Candidates for a given band gap from crystals that contain gallium

The goal is to find, among 11 crystals that contain gallium, a crystal with a band gap of 1.51 eV. A deviation of 0.05 eV is accepted. The band gap of each candidate is computed separately with PBE+D3(BJ) in GPAW. The mean nearest-neighbour distance of each candidate is known from earlier calculations. The values are listed below.

| candidate | structure | mean nearest-neighbour distance (Å) |
|---|---|---|
| GaCuS2 | I-42d | 2.294 |
| GaAgTe2 | I-42d | 2.668 |
| Na2Ga2TeSe3 | P3m1 | 2.615 |
| Ga7InTe8 | P3m1 | 2.596 |
| Al2Ga5InTe8 | P3m1 | 2.604 |
| GaIn3TeSeS2 | P3m1 | 2.595 |
| Al2Ga9InSe3S9 | P31m | 2.381 |
| GaS | P-6m2 | 2.356 |
| Ga2Te2ICl | P2/m | 2.487 |
| Ga2In2TeSe3 | Pm | 2.547 |
| Al3Ga3Sb3AsP2 | P31m | 2.465 |

Earlier results indicate a rule for crystals that contain gallium. Those with a larger mean nearest-neighbour distance mostly show a smaller band gap. The search relies on this rule.

Candidate one is Al2Ga9InSe3S9. Its calculated band gap is 1.44 eV. This is too low. A crystal with a smaller mean nearest-neighbour distance is next: GaS, with 2.356 Å. It gives 1.54 eV. The target is reached with GaS, at 1.54 eV. This took two runs.